**Which of the films that contain cobalt has the maximum atomic spin moment we want**

We search 10 films that contain cobalt for a maximum atomic spin moment of 0.6 μB, within 0.1 μB, calculating one candidate at a time with rev-vdW-DF2 in VASP. Before these calculations, we relax the crystal structures with a different method, PBEsol. Earlier calculations already give the density of states near the Fermi level of each candidate, so we list them here.

| candidate | crystal structure | film | DOS within 0.2 eV of the Fermi level (states/eV per atom) |
|---|---|---|---|
| Al2CoCu(110) | P4/mmm | 8.0 Å | 0.54 |
| Fe3CoNiPd(010) | Amm2 | 7.3 Å | 1.04 |
| Co3Ni2Pt(001) | – | 10 Å, Co at the surface | 1.34 |
| HfCo(110) | CsCl type | 13.2 Å | 0.84 |
| Co2Cu(001) | P2/m | 18.2 Å | 1.12 |
| FeCoNi(11-20) | P3m1 | 6.2 Å | 1.23 |
| V2MnCo(110) | P4/mmm | 8.1 Å | 0.95 |
| AlCo(10-10) | R-3m | 6.2 Å | 1.01 |
| CoNi(001) | Fd-3m | 3.5 Å | 1.36 |
| FeCo2(11-20) | P-6m2 | 7.3 Å | 0.98 |

Here the density of states near the Fermi level helps us. For films that contain cobalt, earlier results show that a higher density of states near the Fermi level mostly means a larger maximum atomic spin moment, so we pick candidates accordingly. The first candidate is Co3Ni2Pt(001), which gives 1.9 μB. The result is above the target, so we go for a lower density of states near the Fermi level. With Fe3CoNiPd(010), at 1.04 states/eV per atom, we get 2.9 μB. The result for Fe3CoNiPd(010) moves away from the target, against the rule of thumb, so density of states near the Fermi level is not all that matters. We keep searching. Since we're above the target, we try HfCo(110), with its lower density of states near the Fermi level of 0.84 states/eV per atom. It gives 0.6 μB. So this is the crystal we are looking for, and we stop after three runs.